**How the strain along [001] under uniaxial stress can be chosen to give GaN (zinc blende) a set band gap**

The question for GaN (zinc blende) is this: at which strain along [001] under uniaxial stress does its band gap come to 2.17 eV, within 0.01 eV? Calculations with r2SCAN+D3(BJ) in GPAW 26.7.0 will tell us. Here the choice is limited: a run can be performed at 0, +0.75, +1.5 and +2.25 %, and at no other setting.

Our first run is made at 0 % and returns 2.20 eV.

A value that is too high at an end of the range tells us which way to go, since settings exist on one side only. The next step is +1.5 %, and this run gives 2.13 eV.

A straight line through the last two runs reaches the target at about +0.64 %. The nearest available setting is +0.75 %, which gives 2.17 eV.

This meets the target of 2.17 eV within the tolerance, which brings the search to an end.